Finding the biaxial strain in the (001) plane that gives Ta3V (P2/m) its wanted strain normal to the plane

For Ta3V (P2/m), we search for the biaxial strain in the (001) plane that brings the strain normal to the plane to 1.40 %, within 0.20 %. Each run uses PBEsol in the unnamed plane-wave code. Only the settings -1.6, -0.8, +0.8 and +1.6 % are available for a run, and the search stays within them.

Starting at +0.8 %, we find -0.93 %. So far the value is too low. We know that a crystal that is stretched in a plane usually gets thinner across it. This points to -1.6 % as the next setting, and it yields 1.84 %.

Between -1.6 % and +0.8 % the value crosses the target, so we calculate at -0.8 % next and find 0.92 %. Between -1.6 % and -0.8 %, which sit next to each other among the settings, the result crosses 1.40 %. Neither value lies within the tolerance, so the search ends without a match. -1.6 % gives the nearest result, 1.84 %. Interpolating linearly, the target falls at about -1.22 %.

The following table collects all the runs from this section in the order of calculation.

```
strain (%)  normal strain (%)
0.8                     -0.93
-1.6                     1.84
-0.8                     0.92
```